# Selecting from films that contain silicon by ionisation energy

Using r2SCAN in GPAW 26.7.0, we calculate the ionisation energy of one candidate after another from 10 films that contain silicon until one comes within 0.200 eV of 3.435 eV. For each candidate, the mean nearest-neighbour distance is already known from previous calculations. These values are collected below.

```
candidate       crystal structure                               film  mean nearest-neighbour distance (Å)
Si2GeC(110)                 I-42d                              3.5 Å                               1.9246
BeSiAs2(110)                I-42d                             15.1 Å                               2.2698
SiGe2C(11-20)                P3m1                              8.8 Å                               2.0707
Ba2Si(111)           antifluorite                              9.3 Å                               3.4737
ZnSiAsP(010)                   Cc                              7.7 Å                               2.2967
Mg2Si(111)           antifluorite                              7.3 Å                               2.7059
Rb2SiF6(110)                Fm-3m                              9.2 Å                               1.9680
Si2Ge2Cl(0001)                  –  13 Å, H-capped, Cl at the surface                               2.2909
SiGeO4(100)                  P2_1                              4.3 Å                               1.6533
Si3C(11-20)                  P3m1                              6.7 Å                               1.9702
```

The choice is guided by earlier results for films that contain silicon, in which those with a larger mean nearest-neighbour distance mostly have a lower ionisation energy. We start with BeSiAs2(110). Its ionisation energy is 5.401 eV. That is too high, so the next candidate is a crystal with a larger mean nearest-neighbour distance: Mg2Si(111), whose mean nearest-neighbour distance is 2.7059 Å. It gives 3.461 eV. The result fits the target, so this is the crystal in question. In all, two runs were made.